# Tuning the strain normal to the plane of PtRh5B6 (R32) through the biaxial strain in the (0001) plane

At what biaxial strain in the (0001) plane does the strain normal to the plane of PtRh5B6 (R32) reach 1.664 %, within 0.200 %? Calculations with MACE-MPA-0 in MACE answer the question. Runs were possible at a fixed set of values, namely -1, -0.5, +0.5 and +1 %.

At -0.5 %, the first calculation yields 0.860 %.

A known effect guides the next step: a crystal that is stretched in a plane usually gets thinner across it. The value so far is too low. So the search moves to -1 %. That run gives 1.735 %. This meets the target closely enough, and the search ends.